PBE0 calculations in Quantum ESPRESSO 7.5 are used to find the pressure at which CsAu (CsCl type) has a band gap of 1.45 eV, to within 0.02 eV. The calculations used structures previously relaxed with PBEsol. The available settings are 0, 1.5, 3 and 4.5 GPa, and no runs can be made at other values.

At 0 GPa the calculation gives 1.76 eV. First run at an extreme setting: the value is too high. All remaining settings lie on one side of it. Next is 3 GPa, with a result of 1.54 eV.

Drawing a straight line through the last two results gives about 4.2 GPa. 4.5 GPa is the nearest setting and yields 1.46 eV. That is near enough to 1.45 eV, so the search ends after three runs.